### Finding a chosen density of states near the Fermi level among crystals that contain platinum

Which of 12 crystals that contain platinum has a density of states near the Fermi level of 0.384 states/eV per atom, within 0.040 states/eV per atom? The density of states near the Fermi level is calculated for one candidate at a time. The calculations use PBEsol in Quantum ESPRESSO.

The table below shows the volume per atom for each candidate. These values come from earlier calculations.

| candidate | volume per atom (Å³) |
|---|---|
| Ba2NiPtS6 (P3m1) | 21.636 |
| LiAgPtSn (F-43m) | 16.273 |
| Ga5PtW2 (P4/mmm) | 15.130 |
| InAgPt2 (P4/mmm) | 16.287 |
| PtGe2 (fluorite) | 17.918 |
| FeNiPt2 (P2/m) | 13.263 |
| PdPtGe2 (P2_1/m) | 15.980 |
| NiPtRu2 (Cm) | 13.099 |
| CuPtSn2 (P-3m1) | 19.153 |
| PtMo3 (Cu3Au type) | 15.071 |
| CoNiCuPt (Pmmm) | 11.940 |
| Fe2CoNi3Pt2 (Pmm2) | 11.918 |

Among crystals that contain platinum, a larger volume per atom mostly goes with a lower density of states near the Fermi level. Earlier results show this. We use it to pick the next candidate.

1. The first candidate is PtMo3. Its density of states near the Fermi level comes out at 0.830 states/eV per atom.
2. Too high. The next candidate needs a larger volume per atom. That is CuPtSn2, at 19.153 Å³. Its result is 0.357 states/eV per atom.

That is close enough to 0.384 states/eV per atom. So this crystal is the answer. It took two runs.